The task was to determine the pressure that brings the volume per atom of W2MoO9 (P4/mmm) to 14.243 Å³ within 0.020 Å³. I used MACE-MPA-0 in MACE for this. Runs are possible only at the following settings: 0, 1.5, 3 and 6 GPa.

The first run, at 0 GPa, gave 14.355 Å³.

It is known that pressure lowers the volume per atom. As the value was too high, the next run used 1.5 GPa, and the result was 14.250 Å³. With this result the target is met within the tolerance, after two runs.